Runs in the unnamed code with PBE are used to find the biaxial strain in the (001) plane at which the mean nearest-neighbour distance of Mn5Pt2Re (P4/mmm) comes to 2.6341 Å, to within 0.0030 Å. Runs are possible only at -3, -1.5, 0, +1.5 and +3 %.

A first run is made at 0 %. It gives 2.6290 Å. The value so far is too low. Since stretching a crystal usually moves its atoms apart, the next setting is +1.5 %, on the side this points to. It gives 2.6355 Å. This is close enough, and the search ends. Between the runs, an interpolation puts exactly 2.6341 Å at about +1.18 %.